Calculations with TPSS in VASP were used to establish at which share of Se replaced by S the lattice parameter a of PbSe (rock salt) comes to 6.025 Å, with a tolerance of 0.010 Å. Runs can be carried out at 0, 25, 50, 75 and 100 % and at no other settings.

The search was started at 100 %, where a value of 5.976 Å was obtained. A value that was too low was obtained with the first run, which used an extreme setting. Settings on one side only are left to be tried. 50 % was run next and yielded 6.084 Å.

A straight line through the last two runs reaches the target at about 77 %. The nearest available setting, 75 %, gave 6.031 Å. The required value of 6.025 Å is reproduced within the tolerance. No further settings were tried.